## Selection among crystals that contain germanium by mean nearest-neighbour distance

The target is a mean nearest-neighbour distance of 3.03 Å, with a tolerance of 0.04 Å, and the candidates are 14 crystals that contain germanium. Their mean nearest-neighbour distance is calculated individually with rSCAN in VASP 6.6.1. The following table lists the candidates together with the mean atomic mass of each, already known.

| candidate | structure | mean atomic mass (u) |
|---|---|---|
| GeBiSbSe4 | I-4m2 | 102.75 |
| GeBiSbTe4 | I-4m2 | 130.54 |
| Pd3Pt3Si2Ge | Amm2 | 114.81 |
| TaVSiGe | Pmm2 | 83.15 |
| HfTi3Si3Ge | Pm | 59.87 |
| Ge3Sn | Fm-3m | 84.15 |
| TiGeO4 | Cmmm | 30.75 |
| Si4Ge7Sn5 | P3m1 | 75.89 |
| Si4GeSn | I-4m2 | 50.61 |
| TiPtGe | half-Heusler | 105.19 |
| SiGe | R-3m | 50.36 |
| LaIrGe3 | I4mm | 109.80 |
| SiGe | zinc blende | 50.36 |
| CaGeCO | P3m1 | 35.18 |

For crystals that contain germanium, previous calculations indicate that the mean nearest-neighbour distance is mostly larger where the mean atomic mass is higher. The candidates are selected on this basis. TiGeO4 is calculated first and gives 1.91 Å. The result falls short of the target. The next candidate is therefore GeBiSbTe4, whose mean atomic mass is higher at 130.54 u. Its result is 3.04 Å. The crystal thus meets the target of 3.03 Å, and no further candidate is examined.